Problem: at which pressure does the volume per atom of Zr2HfGeO8 (Amm2) reach 10.744 Å³, to within 0.020 Å³? We answer this with PBEsol calculations in Quantum ESPRESSO. Keep in mind that calculations are available only at 0, 1.5, 3, 4.5 and 6 GPa, so the answer has to be one of these settings.

A first run at 3 GPa gives 10.669 Å³. So far the result is too low. Recall that pressure lowers the volume per atom. Following that, we try 0 GPa next and obtain 10.850 Å³.

From the last two runs, a linear estimate gives roughly 1.8 GPa. The closest available choice is 1.5 GPa, where we find 10.757 Å³. The answer is 1.5 GPa: the result there, 10.757 Å³, meets the target. In total, three runs were needed.